# Adjusting the pressure to set the lattice parameter a of Hf4WSi5 (R-3m)

Using PBEsol in VASP, we look for the pressure that gives Hf4WSi5 (R-3m) a lattice parameter a of 3.693 Å, within 0.005 Å. We are restricted to the settings 0, 3, 6, 9 and 12 GPa, since these are the only ones for which calculations can be run.

A first calculation at 0 GPa yields 3.703 Å. The value so far is too high. Since pressure usually shortens the lattice parameters, the next setting lies on the side that corrects this, and it is 6 GPa. It gives 3.654 Å. The results at 0 GPa and 6 GPa now bracket the target. A run at 3 GPa, between them, gives 3.677 Å. The available settings do not allow the target of 3.693 Å to be met within the tolerance. The two neighbouring settings 0 GPa and 3 GPa bracket it, and 0 GPa comes nearer, with 3.703 Å. A straight line between their results meets the target at about 1.2 GPa.

For reference, the runs are gathered below in the sequence in which they were performed.

| pressure (GPa) | a (Å) |
|---|---|
| 0 | 3.703 |
| 6 | 3.654 |
| 3 | 3.677 |